One candidate at a time, PBEsol runs in Quantum ESPRESSO look for a crystal among 10 crystals that contain gallium with a formation energy of −0.414 eV/atom, within 0.070 eV/atom.

The table gives the known mean atomic mass for every candidate.

```
candidate     structure  mean atomic mass (u)
Al2GaInP4         I-42m                  45.3
Ga3SbAsP           P3m1                  72.8
GaInSb2N4          P3m1                  60.5
Li3AlGa2S6         C2/m                  31.6
Sc2Ga2SiO8         C2/m                  29.6
Al2Ga3As2P3        Imm2                  50.6
Ga4As3F3             Cm                  56.1
AlGa3InSbAs4         Cm                  77.2
Ga4Sb3N           P-43m                  82.3
Ga2Ge2O7           C2/c                  36.1
```

For crystals that contain gallium, earlier results suggest that the formation energy is mostly higher where the mean atomic mass is higher, so the choice follows the mean atomic mass.

First candidate: Li3AlGa2S6, with a formation energy of −1.051 eV/atom.

The result is too low. Next comes Al2GaInP4, whose mean atomic mass is higher (45.3 u). It gives −0.435 eV/atom.

This is the crystal that was wanted, and the search ends.